Finding the biaxial strain in the (010) plane that gives BN (Fmm2) a chosen minimum direct gap

Task: find the biaxial strain in the (010) plane that brings the minimum direct gap of BN (Fmm2) to 4.457 eV. The result may deviate by 0.007 eV. We compute with rev-vdW-DF2 in VASP. The available settings are -1, -0.5, 0, +0.5 and +1 %. No others can be used.

First run: at 0 %, the value is 4.497 eV. Too high. A single run cannot show the direction. The next run is at +1 %. It yields 4.423 eV.

From the last two runs, a straight line gives about +0.54 %. We take +0.5 %, the nearest setting. It returns 4.460 eV. The target of 4.457 eV is met within the tolerance. The search stops here.